At which pressure does the Debye temperature of CaSe (rock salt) come to 335 K, within a tolerance of 1 K? To answer this, a series of PBEsol calculations was run in Quantum ESPRESSO. Calculations are available only at 0, 1, 2 and 4 GPa, so the answer can be given only in terms of these settings.

The first run, at 1 GPa, gives 341 K. The value lies above the target, but one run alone cannot show which way to go, and a second run at 2 GPa therefore follows. It gives 347 K.

A linear estimate from the two latest runs gives about 0.0 GPa for the target, and the nearest available setting, 0 GPa, produces 335 K. This lies within the tolerance of the target, and the search therefore ends here.